Finding a crystal with a given effective electron mass among crystals that contain silicon

In this example we search 12 crystals that contain silicon for an effective electron mass of 0.32 mₑ, allowing 0.03 mₑ, and we calculate the effective electron mass of one candidate at a time with PBEsol in VASP.

Earlier calculations provide the band gap for each of the candidates, and we collect these values in the table that follows.

| candidate | band gap (eV) |
|---|---|
| HfSiGe2O8 (P2/m) | 1.8 |
| Hf3SiO8 (I-42m) | 4.5 |
| ZrSi2O6 (C222) | 5.0 |
| CaLi2SiO4 (P3_121) | 4.8 |
| LaSiO (R-3m) | 0.5 |
| HfPtSi (half-Heusler) | 1.3 |
| Li2SiN2 (I4/mmm) | 0.7 |
| Zr3Si3N8 (C2) | 1.5 |
| MgZnSi2O6 (I222) | 3.9 |
| SrSiN2 (Cmce) | 2.6 |
| MgAg2SiSe4 (I-4) | 1.0 |
| SiC7 (P-43m) | 2.5 |

Among crystals that contain silicon, a larger band gap has mostly gone together with a larger effective electron mass in earlier results. We use this trend to decide which candidate to try next.

The search opens with SiC7, whose calculated effective electron mass is 0.42 mₑ.

This is too high, so a crystal with a smaller band gap is chosen next: HfSiGe2O8, with a band gap of 1.8 eV. It gives 0.38 mₑ.

The straight line through the two most recent results reaches the target at a band gap of about 0.7 eV. Choosing the nearest remaining crystal, Li2SiN2 with 0.7 eV, we find 0.34 mₑ.

Since this is within the tolerance of the target, this crystal is the one we were looking for.